Among 13 crystals that contain antimony, the search looks for one whose minimum optical phonon frequency comes to 74.3 cm⁻¹, give or take 2.0 cm⁻¹, calculating candidates one by one with PBE in the unnamed plane-wave code.

Previous calculations supply the starting point here, namely the bulk modulus of each candidate:

```
candidate    structure  bulk modulus (GPa)
In4SbAs2P           Cm                46.9
In4SbAsP2           Pm                48.8
Al2SbAs          P-4m2                56.9
Al5Sb2As2P          Cm                61.2
In4SbAs2P         Pmm2                47.1
B6Sb              R-3m               159.9
Al6SbAs3P2          Cm                67.8
Al2Ga3SbAs4       Imm2                59.1
Ga4SbAs2P           Cm                58.4
Al4SbAs2P           Cm                64.5
GaInSb2           P3m1                39.5
LaPdBiSb        P4/nmm                59.3
GaIn2BiSb2          Cm                36.3
```

In earlier calculations on crystals that contain antimony, a higher bulk modulus has mostly been accompanied by a higher minimum optical phonon frequency, which gives the search a sensible direction. To start with, In4SbAsP2 is calculated and gives 34.5 cm⁻¹. The value lies below the target. A higher bulk modulus is needed, and Al6SbAs3P2, with 67.8 GPa, gives 73.6 cm⁻¹. With that, the target of 74.3 cm⁻¹ is met within the tolerance, and the search has found its crystal after two runs.